### Screening films with (11-20) faces for a target surface energy

Among 11 films with (11-20) faces, one was sought whose surface energy came to 0.58 J/m², to within 0.08 J/m². The candidates were calculated one by one with r2SCAN, using VASP.

Previous calculations supplied the mean nearest-neighbour distance of all candidates, which are set out in the following table.

<table>
<tr><th>candidate</th><th>crystal structure</th><th>film</th><th>mean nearest-neighbour distance (Å)</th></tr>
<tr><td>Ag2O(11-20)</td><td>CdI2 type</td><td>4.6 Å</td><td>2.250</td></tr>
<tr><td>ZnCdO2(11-20)</td><td>P3m1</td><td>10.1 Å</td><td>1.991</td></tr>
<tr><td>AlGaIn3P5(11-20)</td><td>R3m</td><td>6.1 Å</td><td>2.412</td></tr>
<tr><td>Ga2SbP(11-20)</td><td>P3m1</td><td>8.1 Å</td><td>2.405</td></tr>
<tr><td>NiS(11-20)</td><td>NiAs type</td><td>6.8 Å</td><td>2.210</td></tr>
<tr><td>Ba2TlPCl2(11-20)</td><td>P-6m2</td><td>8.9 Å</td><td>3.023</td></tr>
<tr><td>V2SiC(11-20)</td><td>R-3m</td><td>8.6 Å</td><td>2.118</td></tr>
<tr><td>Mg2Cd3Te5(11-20)</td><td>R3m</td><td>9.2 Å</td><td>2.767</td></tr>
<tr><td>Al2SbAs(11-20)</td><td>P3m1</td><td>10.4 Å</td><td>2.492</td></tr>
<tr><td>SrZrPI(11-20)</td><td>R3m</td><td>8.1 Å</td><td>2.737</td></tr>
<tr><td>Hf2TiCN2(11-20)</td><td>P3m1</td><td>9.5 Å</td><td>2.131</td></tr>
</table>

The selection was guided by earlier results for films with (11-20) faces, in which the surface energy was mostly lower where the mean nearest-neighbour distance was larger.

The search began with Ag2O(11-20), which gave 1.06 J/m². Since the result was too high, the search moved to AlGaIn3P5(11-20), a crystal with a larger mean nearest-neighbour distance of 2.412 Å. Its value was 0.81 J/m². A linear estimate from the last two results placed the target near a mean nearest-neighbour distance of 2.561 Å. The closest remaining candidate was Al2SbAs(11-20), with 2.492 Å, which gave 0.59 J/m². It was thus the crystal that had been looked for, with a result matching the target of 0.58 J/m².